The question addressed here is at which thickness of a film with (100) faces the density of states near the Fermi level of ZrTiN (Cmmm) equals 0.767 states/eV per atom to within 0.010 states/eV per atom. Calculations with r2SCAN+SOC in the unnamed plane-wave code are used to answer it. Before these calculations, all structures were relaxed with PBEsol. The available runs are restricted to the settings 3.5, 6.9, 10.4 and 13.9 Å.

A first calculation at 6.9 Å gives 0.583 states/eV per atom. The result lies below the target. To establish the direction, a second calculation is carried out at 10.4 Å, which yields 0.575 states/eV per atom. The last step moved away from the target, so the next run is at 3.5 Å, on the other side. It gives 0.769 states/eV per atom. This meets the target within the tolerance, and the search is concluded.